Calculations with PET-MAD-S 1.6 in UPET, made one candidate at a time, are used to find which of 10 crystals that contain lithium reaches a mean nearest-neighbour distance of 1.922 Å, within 0.040 Å. For every candidate, the mean atomic mass is known in advance:

<table>
<tr><th>candidate</th><th>mean atomic mass (u)</th></tr>
<tr><td>Li8PbO6 (R-3)</td><td>24</td></tr>
<tr><td>LiBr (wurtzite)</td><td>43</td></tr>
<tr><td>Li6MgF8 (Fm-3m)</td><td>15</td></tr>
<tr><td>Li4InAuSn2 (R-3m)</td><td>72</td></tr>
<tr><td>NaLiSn4As4 (P2/m)</td><td>80</td></tr>
<tr><td>Na2LiSb3S6 (P2/m)</td><td>51</td></tr>
<tr><td>LiGaF4 (P-43m)</td><td>25</td></tr>
<tr><td>LiBiTe2 (R3m)</td><td>118</td></tr>
<tr><td>LiInC12 (P6/mmm)</td><td>19</td></tr>
<tr><td>LiCuHBr (P3m1)</td><td>38</td></tr>
</table>

Previous results for crystals that contain lithium suggest a useful rule: where the mean atomic mass is higher, the mean nearest-neighbour distance is mostly larger too. The search makes use of this.

The first candidate is NaLiSn4As4, with a mean nearest-neighbour distance of 2.736 Å. The last result is too high. Going to a lower mean atomic mass means Li8PbO6, with 24 u, and its result is 1.924 Å. With that result, the search has found its crystal, after two runs.